The aim was to identify, among 10 crystals that contain lead, a crystal whose maximum zone-centre phonon frequency without LO shift equals 324 cm⁻¹ to within 10 cm⁻¹. Calculations at the rVV10 level were run with the unnamed code for one candidate at a time. The volume per atom of each candidate is known from earlier calculations and is listed below.

| candidate | structure | volume per atom (Å³) |
|---|---|---|
| AlSiPbH | P3m1 | 19.59 |
| PbAs2Te2S2 | R-3m | 26.99 |
| ZnPbTe2 | P3m1 | 37.45 |
| PbAs2Te2Se2 | R-3m | 28.54 |
| SnPbCl4 | P4/nmm | 26.75 |
| YPbSbI2 | P-6m2 | 50.69 |
| Pb4Te2SeS | Pm | 33.27 |
| ScPbPBr2 | P-6m2 | 35.99 |
| InPbAsI2 | P-6m2 | 42.26 |
| CdPbO2 | P4mm | 18.55 |

Among crystals that contain lead, a larger volume per atom has mostly been found together with a lower maximum zone-centre phonon frequency without LO shift in earlier results. The choice of the next candidate is guided by this.

The first candidate was PbAs2Te2Se2, for which a maximum zone-centre phonon frequency without LO shift of 194 cm⁻¹ was obtained. A result below the target was obtained, so SnPbCl4 was selected, having a smaller volume per atom of 26.75 Å³. The calculation gave 243 cm⁻¹. Since the last result was too low, a candidate with a smaller volume per atom was taken. For AlSiPbH (19.59 Å³), 1344 cm⁻¹ was obtained. The search was ended without a match. From the results obtained so far and the rule by which the search was guided, the volume per atom of the wanted crystal is expected to lie between 19.59 Å³ and 26.75 Å³, but none of the untried candidates falls in that interval. The closest result was obtained for SnPbCl4, with 243 cm⁻¹.